### A target effective electron mass among crystals of space group C2

Which of 11 crystals of space group C2 has an effective electron mass of 0.822 mₑ, within 0.070 mₑ? We calculate the effective electron mass for one candidate at a time, with SCAN in VASP. Before these calculations we relax all structures with r2SCAN.

Here is the band gap of each candidate, as known from earlier calculations.

| candidate | band gap (eV) |
|---|---|
| Al3Ga3In2As8 | 0.75 |
| Si3GeO8 | 5.48 |
| In7As2P5 | 0.62 |
| Zn2Ge2AsP3 | 1.29 |
| AlGaCu2Se2S2 | 1.27 |
| Li2TaNbO6 | 4.13 |
| AlGaCu2Te2Se2 | 0.72 |
| MgZn2CdSi2O8 | 3.11 |
| Si3SnO8 | 4.19 |
| HfWO5 | 2.71 |
| Si6GeSnO16 | 4.64 |

Earlier results for crystals of space group C2 show that those with a larger band gap mostly have a larger effective electron mass. We use this to guide the choice.

1. The search begins with AlGaCu2Te2Se2, at an effective electron mass of 0.100 mₑ.
2. Too low. MgZn2CdSi2O8 has a larger band gap, 3.11 eV. Its result is 0.361 mₑ.
3. Below the target. Next comes Si3SnO8, with a larger band gap of 4.19 eV. It gives 0.713 mₑ.
4. The last two results give a linear estimate: a band gap of about 4.52 eV. We take Si6GeSnO16, at 4.64 eV, as the nearest remaining candidate. It gives 0.803 mₑ.

This is within the tolerance of the target, and the search stops after four runs.